## Screening of crystals that contain nitrogen for a target minimum direct gap

Calculations with PBEsol+SOC in GPAW are made, candidate by candidate, to find which of 10 crystals that contain nitrogen reaches a minimum direct gap of 3.4 eV within 0.1 eV. The crystal structures had been relaxed beforehand with PBEsol. Known values of mean atomic mass for all candidates are given in the following table.

| candidate | mean atomic mass (u) |
|---|---|
| Sc2AlInN4 (I4/mmm) | 35.97 |
| Sc2AlInN4 (I-4m2) | 35.97 |
| ScBN2 (P3m1) | 20.95 |
| AlBPN (P3m1) | 20.69 |
| YSc2InN4 (I4/mmm) | 43.71 |
| GaBPN (P3m1) | 31.38 |
| AlBN2 (P3m1) | 16.45 |
| InBN2 (P3m1) | 38.41 |
| GaAlN2 (R3m) | 31.18 |
| GaBN2 (P3m1) | 27.14 |

For crystals that contain nitrogen, earlier results indicate that the minimum direct gap is mostly smaller where the mean atomic mass is higher. Candidates are chosen accordingly. For Sc2AlInN4 (I-4m2), the first candidate, a minimum direct gap of 1.5 eV is obtained. As the last value lies below the target, GaBN2, with a lower mean atomic mass of 27.14 u, follows. It yields 3.4 eV. This result is close enough to 3.4 eV, and the crystal is taken as the one sought. In total, two runs were made.